We ask at which biaxial strain in the (0001) plane the volume per atom of MoSe2 (P6_3/mmc) reaches 20.4 Å³ within 0.1 Å³, and answer this with LDA calculations in CP2K. We compute this quantity only at 0, +1.2, +2.4 and +3.6 %.

At 0 %, the calculation yields 19.7 Å³.

With the current value too low, we turn to +2.4 %, because stretching a crystal usually gives it more volume. This run yields 20.4 Å³.

The result meets the tolerance, and no further runs are needed.